This search concerns CrMo3CN3 (Pm) and its lattice parameter b. The target is 2.813 Å, with a tolerance of 0.001 Å. The setting to vary is the pressure, and the runs use PBEsol in Quantum ESPRESSO. Calculations are available only at 0, 1.5, 3 and 6 GPa.

We begin with a run at 0 GPa. This gives 2.821 Å.

At this point the value is too high. The relevant fact is that pressure usually shortens the lattice parameters. This points to 3 GPa as the next setting. The run gives 2.813 Å.

This is within the tolerance of the target. The search stops here.